We sought the biaxial strain in the (001) plane at which the strain normal to the plane of TiAlNi2 (Heusler) reaches -2.0 %, within 0.2 %. The strain normal to the plane was calculated with MACE-MPA-0 in MACE. Only -1.6, -0.8, +0.8 and +1.6 % are available as settings for the runs.

Starting at -1.6 %, we obtain 2.6 %. The current result is too high. Because a crystal that is stretched in a plane usually gets thinner across it, the search moved to +0.8 %, which gave -1.1 %. From a straight line through the last two results, the target lies at about +1.38 %. At +1.6 %, the closest setting, the value is -2.1 %. This is within the tolerance, and the search ends.